This section determines the biaxial strain in the (001) plane that gives Ti2N (rutile) a volume per atom of 12.23 Å³, within 0.02 Å³, from PET-OMat-S calculations in UPET. The available settings are limited to -1, -0.5, 0, +0.5 and +1 %.

At 0 %, the first calculation yields 12.44 Å³. The current value is too high. Since stretching a crystal usually gives it more volume, the next run uses −1 % and gives 12.24 Å³. This satisfies the tolerance, and the search concludes.